The task is to identify, among 14 crystals of 5 elements, a crystal whose mean nearest-neighbour distance equals 2.24 Å within 0.02 Å. Calculations are performed with r2SCAN in VASP for one candidate at a time.

To guide the search, we use the mean atomic mass, which is known for each candidate and is shown below.

| candidate | structure | mean atomic mass (u) |
|---|---|---|
| Ti4PdPt3SiSn3 | R3m | 105.61 |
| Mg2ZnCdS2O2 | Pm | 40.31 |
| Al2In3AsP2N2 | Pm | 56.33 |
| CsKScAgCl6 | F-43m | 53.75 |
| ZnAg2HgAs2S6 | P1 | 68.66 |
| Al3InCu2Au2Te8 | C2 | 108.60 |
| ZrHf3NbC3N2 | Imm2 | 78.36 |
| In2CdSnAs3P | Cc | 89.56 |
| Mg2Cd2TeSeS2 | Amm2 | 68.02 |
| CaCdH2Cl2O2 | P3m1 | 32.18 |
| Cd4SiGe3As4P4 | P1 | 69.95 |
| BaSrHfSnO6 | F-43m | 61.81 |
| Al4Tl4SbAs3P4 | P3m1 | 87.24 |
| Al2InBSb2As2 | Amm2 | 71.62 |

Among crystals of 5 elements, a higher mean atomic mass has in earlier results mostly gone together with a larger mean nearest-neighbour distance. The search uses this to decide which candidate to try.

The calculation for Al2In3AsP2N2, the first candidate, yields 2.19 Å.

The result is below the target, so we continue with BaSrHfSnO6, a candidate with a higher mean atomic mass (61.81 u), and obtain 2.23 Å.

Since the value falls inside the tolerance, the search ends here with this crystal as the one sought.